**Search over strain along [010] under uniaxial stress for the uniaxial stress of Mo4TeSe4S3 (Pm)**

Mo4TeSe4S3 (Pm): the strain along [010] under uniaxial stress that gives a uniaxial stress of 1.838 GPa within 0.200 GPa is sought. Each run uses PBE+D3(BJ) in VASP. We can compute at -1, -0.5, +0.5 and +1 %, and at no setting in between.

Starting at +0.5 %: 0.889 GPa. Current result: too low. Because more stretching needs more tensile stress, +1 % is the setting to try next. The run gives 1.744 GPa. Close enough to the target of 1.838 GPa. Search finished.